Biaxial strain in the (0001) plane needed to reach a target density in GaIn3Se2S2 (P3m1)

The task is to find the biaxial strain in the (0001) plane at which GaIn3Se2S2 (P3m1) has a density of 5.30 g/cm³, to within 0.01 g/cm³. The calculations use LDA in SIESTA. The runs were limited to -1.5, 0, +1.5 and +3 %, and any answer has to be chosen from among these settings.

We begin at 0 %, where the calculation gives 5.20 g/cm³. Because stretching a crystal usually lowers its density, a result that is too low tells us which side to search on. The next run uses -1.5 % and gives 5.30 g/cm³. Since this lies within the tolerance, the search is finished.